For 13 crystals that contain lanthanum, the task is to find one whose maximum zone-centre phonon frequency without LO shift equals 174.8 cm⁻¹ within 20.0 cm⁻¹, by calculating the maximum zone-centre phonon frequency without LO shift of single candidates in UPET 0.3.1 with PET-OMat-S. Values of bulk modulus from earlier calculations are given for all candidates in the following table.

```
candidate    structure  bulk modulus (GPa)
NaLaSbI         P4/mmm               35.16
LaMnPb2         I4/mmm               46.89
Ba2LaVO6          I4/m              122.65
La2ZnAg2Sn          Pc               54.49
LaHfTaO6          P312              135.17
LaTi2SbO6           R3              101.77
La2O3            P-3m1              113.47
LaPd2Si3        P6/mmm              108.24
LaS          rock salt               77.71
LaIn2Ni           Cmmm               68.58
LiLaSb2O7        I-4m2               70.48
La3In       Cu3Au type               36.77
La2Pb         P6_3/mmc               44.87
```

Among crystals that contain lanthanum, a higher bulk modulus has mostly been found together with a higher maximum zone-centre phonon frequency without LO shift in earlier results, and the search is guided accordingly.

A first calculation for LaPd2Si3 gave a maximum zone-centre phonon frequency without LO shift of 325.6 cm⁻¹. Since the value was above the target, LaTi2SbO6 was tried next, with a lower bulk modulus of 101.77 GPa. The result was 560.0 cm⁻¹. Against the expected trend, LaTi2SbO6 moved the value further from the target. Factors other than the bulk modulus therefore play a part, and the search goes on. To bring the value down, the search moved to a lower bulk modulus: LaMnPb2, with 46.89 GPa, gave 163.6 cm⁻¹. This is within the tolerance of the target, so this crystal is the one sought, and the search was ended after three runs.